At which share of Hf replaced by Zr does the Debye temperature of HfB2 (P6/mmm) reach 684.3 K, within 10.0 K? We answer this with PET-OMAD-S calculations in UPET. Calculations are available only at 0, 33.3, 66.7 and 100 %.

Starting from 33.3 %, the calculation gives 709.0 K.
With the result above the target and only one point available, a run at 66.7 % tests the direction. It returns 775.9 K.
The wrong direction was taken, so the next run lies on the other side, at 0 %. It gives 654.6 K.
The target of 684.3 K lies between the results for the neighbouring settings 0 % and 33.3 %, but neither is within the tolerance. The closest is 33.3 %, with 709.0 K. Linear interpolation between the two places the target at about 18 %.